The question is which of 12 crystals of space group P-62m has an elastic constant C13 of 34 GPa, within 7 GPa. The elastic constant C13 is calculated with r2SCAN in the unnamed code, one candidate at a time. The following values of the formation energy were calculated earlier. There is one per candidate.

```
candidate,formation energy (eV/atom)
Mg3ZnIn2,-0.04
Zr12MnNiTe4,-0.60
ThK2F6,-3.90
ThCs2F6,-3.87
Ta2VN3,-1.31
TaMo2N3,-0.72
ThNa2F6,-3.84
Fe6Ge2B,-0.10
ThRb2F6,-3.88
TaW2N3,-0.55
BaCl2,-2.95
TaC,-0.23
```

Among crystals of space group P-62m, a higher formation energy usually goes with a higher elastic constant C13. The search uses this to pick the next candidate. The search starts with Zr12MnNiTe4. The result is 81 GPa. This is too high. So a crystal with a lower formation energy is next: Ta2VN3, with -1.31 eV/atom. It gives 165 GPa. Ta2VN3 did not follow the tendency. Its result is further from the target. The formation energy is not the whole story, and the search goes on. Since the value is too high, the next choice is ThRb2F6, with a lower formation energy of -3.88 eV/atom. The calculation returns 23 GPa. A linear estimate from the last two results points to a formation energy near -3.68 eV/atom. The closest remaining candidate is ThNa2F6 (-3.84 eV/atom). Its result is 36 GPa. This crystal reaches 34 GPa within the tolerance. The search stops here.